Sought is the biaxial strain in the (010) plane that brings the density of NbVO5 (Cm) to 3.868 g/cm³, to within 0.008 g/cm³, as calculated with MACE-MPA-0 in MACE 0.3.16. The setting must be one of -1.2, 0, +1.2 and +2.4 %, as no other runs are possible.

At -1.2 %, the first run gives 3.931 g/cm³. Next step: 0 %, chosen because the value is too high and stretching a crystal usually lowers its density. This run gives 3.873 g/cm³. The search therefore ends here, after two runs, with a result close enough to 3.868 g/cm³.